Which of the crystals that contain phosphorus has the wanted shear modulus

Which of 13 crystals that contain phosphorus has a shear modulus of 24 GPa, within 3 GPa? The shear modulus is calculated with PET-OMat-S in UPET, one candidate at a time.

Earlier calculations give the formation energy for each candidate, as listed below.

```
candidate      structure  formation energy (eV/atom)
MnCrP2             P-3m1                       -0.50
In2AsP              P3m1                       -0.22
TiTaMoP3            P3m1                       -0.88
TaNb2P3             C2/m                       -0.58
AlIn2P3             P3m1                       -0.34
AlP          zinc blende                       -0.63
Al2Ga3Sb4P            Cm                       -0.18
NbSiP             P4/nmm                       -0.68
GaIn3Sb2AsP           Pm                       -0.17
AlGaIn3As4P           Cm                       -0.30
GaIn5As3P3          P3m1                       -0.23
AlGa3Sb2P2            Cm                       -0.24
BeAl2SiP4          I-42m                       -0.49
```

In earlier results for crystals that contain phosphorus, crystals with a higher formation energy mostly show a lower shear modulus, and the candidates are chosen accordingly. AlP is the first candidate. Its shear modulus is 48 GPa. Since the result is too high, BeAl2SiP4 is chosen for its higher formation energy (-0.49 eV/atom). It gives 57 GPa. Contrary to the rule of thumb, the value for BeAl2SiP4 is further from the target, so more than formation energy matters. The search proceeds. AlGa3Sb2P2 follows, as its formation energy of -0.24 eV/atom is higher and the last result was too high. The result is 36 GPa. GaIn3Sb2AsP follows, as its formation energy of -0.17 eV/atom is higher and the last result was too high. The result is 26 GPa. That value lies within the tolerance, and the search among crystals ends here after four runs.